This search covers 13 crystals that contain tungsten. The goal is a formation energy of -0.649 eV/atom within 0.050 eV/atom, and we calculate candidates one at a time using PBE in GPAW. Below is the mean atomic mass for all candidates, known before the search starts.

```
candidate     structure  mean atomic mass (u)
W2MoN3            P-62m                 84.28
WSi3C4             P3m1                 39.52
Hf3Ga2W3            R32                153.30
WP2              Cmc2_1                 81.93
NbCrW2As2          P4mm                110.40
W2TeO9             Cmmm                 53.27
Ta2WMo3            Amm2                138.93
NbW                Cmme                138.37
TaWMo2P4           Pmm2                 85.07
Ta2PtWSi2Ge2         Pm                117.78
Ru3WO8             P2/m                 51.25
TiAl2W             Pmmm                 71.42
TaWGe2           P4/mmm                127.51
```

Earlier results for crystals that contain tungsten show that those with a higher mean atomic mass mostly have a higher formation energy, which helps choose where to look next. The search begins with W2TeO9. Its formation energy is -1.679 eV/atom. Too low a value calls for a higher mean atomic mass. The candidate Ta2PtWSi2Ge2, with 117.78 u, is calculated next and gives -0.056 eV/atom. From a straight line through the last two results, the target lies at a mean atomic mass of about 94.21 u. The best match left is TaWMo2P4, with 85.07 u, and it gives -0.680 eV/atom. That matches the target of -0.649 eV/atom, and the search ends after three runs.